For NaBr (rock salt), the question is which share of Na replaced by K gives a Young's modulus of 32.00 GPa within 0.60 GPa. It is answered with PBEsol calculations, run in VASP 6.6.1. For this question the available settings are 0, 25, 50, 75 and 100 %. No other values can be computed.

The search starts at 50 %, with a result of 24.07 GPa. This lies below the target. To see which way the value moves, a second run is made at 100 %, which gives 20.82 GPa.

That step was in the wrong direction. The next run is at 25 %, on the opposite side, and yields 26.57 GPa. The last step went the right way but not far enough, so the next run is at 0 %, further on. It gives 31.90 GPa. The target, 32.00 GPa, is reached within the tolerance, so the search ends.